## Finding the share of Hf replaced by Zr that gives Hf3N4 (I-43d) a target volume per atom

Using PBEsol in the unnamed plane-wave code, I searched for the share of Hf replaced by Zr that gives Hf3N4 (I-43d) a volume per atom of 15.425 Å³, within 0.020 Å³. My calculations cover 0, 16.7, 66.7, 83.3 and 100 % and nothing else.

Starting at 83.3 %, I get 15.498 Å³. This is above the target, and one run does not show which way to move. A second run at 100 % gives 15.573 Å³.

A linear estimate gives about 67 %. The nearest setting to that is 66.7 %, where the result is 15.416 Å³. With this, the search is done. The result is within the tolerance, and it took three runs.